Among 9 crystals of space group R-3, we search for one with a refractive index of 2.051, within 0.020. Candidates are calculated one at a time with PBEsol in the unnamed plane-wave code. From earlier calculations, the candidates have the following band gaps.

\begin{tabular}{lr}
\hline
candidate & band gap (eV) \\
\hline
Al3InO6 & 3.725 \\
TeSO6 & 1.382 \\
HfCdO3 & 2.946 \\
Sr2ScBiO6 & 2.207 \\
CaLa2SiO6 & 4.220 \\
MgSnO3 & 2.737 \\
La2MgTiO6 & 3.269 \\
KTaO3 & 4.597 \\
Al3GaO6 & 4.759 \\
\hline
\end{tabular}

Among crystals of space group R-3, a larger band gap has mostly gone with a lower refractive index in earlier results. The search uses this as a guide.

The first candidate is La2MgTiO6, with a refractive index of 2.307.

Since the value exceeds the target, KTaO3 follows, with a larger band gap (4.597 eV) and a result of 1.894.

Linear estimation from the last two results suggests a band gap near 4.092 eV. Among the remaining crystals, CaLa2SiO6 with 4.220 eV is closest and gives 2.175.

Search outcome: none found. The rule guiding the search, together with the values obtained so far, points to a band gap from 4.220 eV to 4.597 eV. None of the remaining candidates lies in this interval. The nearest value, 2.175, was obtained for CaLa2SiO6.